Question: what biaxial strain in the (0001) plane gives ZrN (NiAs type) a mean nearest-neighbour distance of 2.29 Å, within 0.01 Å? Runs at several settings with PET-OMAD-S in UPET 0.3.1 answer it. The calculations are limited to -3, -1.5, 0, +1.5 and +3 %, and no other settings are possible.

The first run, at 0 %, gives 2.27 Å.

The value so far is too low. Since stretching a crystal usually moves its atoms apart, the next setting should lie on the side that corrects this, so the next run uses +1.5 %. It gives 2.29 Å.

The result falls within the tolerance. No further runs are needed.